The question here is at which biaxial strain in the (010) plane the band gap of LaSc3O6 (Imm2) reaches 4.099 eV, within 0.004 eV, and we answer it with r2SCAN calculations in VASP. Keep in mind, though, that runs are possible at -1, -0.5, 0, +0.5 and +1 % and nowhere in between.

We start at 0 %, which gives 4.144 eV. That is too high, and from a single run we can't tell which way to move, so the second run goes at +0.5 %. It gives 4.121 eV. A straight line through the last two runs reaches the target at about +0.98 %. The nearest setting we can use is +1 %, and it gives 4.097 eV. That result is within the tolerance, and the search ends.